Target density 14.3 g/cm³, tolerance 0.4 g/cm³, among 11 crystals that contain iridium. Calculations one candidate at a time, PBEsol in VASP. Candidates with their known mean atomic mass:

```
candidate          mean atomic mass (u)
Al4CoNi2Ir (Pmmm)                    60
IrRu5 (R32)                         116
Ir2RuSi6 (I4/mmm)                    73
IrRu (C2/m)                         147
KYIrO4 (I4mm)                        55
NbVIr2O8 (Pmmm)                      55
AgIrWMo (Pmm2)                      145
Ni3Ir5Ge4 (Pmm2)                    119
Cu6RhIr (P-6m2)                      85
VIr3 (P6_3/mmc)                     157
CoNiIrSi6 (I4mm)                     53
```

Guide for the search: in crystals that contain iridium, earlier results pair a higher mean atomic mass mostly with a higher density.

First candidate: Cu6RhIr, with a density of 11.6 g/cm³. Being below the target, this result points to a crystal with a higher mean atomic mass. IrRu5, whose mean atomic mass is 116 u, gives 14.4 g/cm³. That matches the target within tolerance. The search ends with this crystal.